Among 9 films that contain platinum, I searched for one with a maximum atomic spin moment of 2.89 μB, within 0.09 μB. The calculations used WC in SIESTA 5.4.2, one candidate per run. I took structures that had already been relaxed with PBEsol. Each candidate's density of states near the Fermi level is known from earlier calculations, as follows:

```
candidate       crystal structure    film  DOS within 0.2 eV of the Fermi level (states/eV per atom)
Fe3Pt(111)             Cu3Au type   4.2 Å                                                       1.17
FePt(110)                  P4/mmm   5.7 Å                                                       0.96
NiPt(110)                  P4/mmm   9.5 Å                                                       1.56
CrPtTe2(11-20)              P-3m1   8.3 Å                                                       0.74
Fe2CoPt(001)                 Cmcm   4.1 Å                                                       0.79
Fe2NiPt(110)                 Pmmm   4.2 Å                                                       1.06
Fe2Ni3Pt(110)              P4/mmm   7.3 Å                                                       1.09
Fe2PdPt(110)                 Pmmm   6.5 Å                                                       0.83
NiPt2(0001)             CdI2 type  19.4 Å                                                       1.50
```

For films that contain platinum, earlier results link the two properties in opposite directions. Those with a higher density of states near the Fermi level mostly have a smaller maximum atomic spin moment. I picked candidates on that basis. Fe2Ni3Pt(110) came first. Its maximum atomic spin moment is 3.07 μB. The value is too high. Next came Fe3Pt(111), with a higher density of states near the Fermi level of 1.17 states/eV per atom. That gives 2.93 μB. So Fe3Pt(111) fits, with a result of 2.93 μB. I needed two runs to get there.